At what share of Pd replaced by Ru would the formation energy of Ni2Pd3PtSi3 (Amm2) reach -0.6528 eV/atom, within 0.0070 eV/atom? Calculations with MACE-MPA-0 in MACE were used to find out. Only a fixed set of settings was available for the simulations: 0, 33.3, 66.7 and 100 %.

The search began at 100 %, which gave -0.5030 eV/atom. Since the first run, at one end of the settings, had landed too high, the remaining candidates all lay on one side of it. The calculation at 33.3 % followed and returned -0.5926 eV/atom. The result moved toward the target without reaching it, so the search continued to 0 %, which gave -0.6509 eV/atom. That was close enough to -0.6528 eV/atom, and the search ended after three runs.

For reference, the runs appear below in the sequence in which they were performed.

| share replaced (%) | formation energy (eV/atom) |
|---|---|
| 100 | -0.5030 |
| 33.3 | -0.5926 |
| 0 | -0.6509 |